To establish the biaxial strain in the (001) plane that gives GaInP2 (P-4m2) a band gap of 0.871 eV, within 0.008 eV, a series of PBEsol calculations is run in VASP. Calculations are available only at -2, -1, 0, +1 and +2 %.

The first run, at −1 %, gives 0.943 eV. The value is higher than the target. To establish which way to proceed, a second calculation is performed at −2 %, which yields 0.975 eV. On a linear estimate from the last two points, the target would be met at about +1.2 %. A run at +1 %, the nearest setting available, gives 0.866 eV. With this result inside the tolerance, the search is complete after three runs.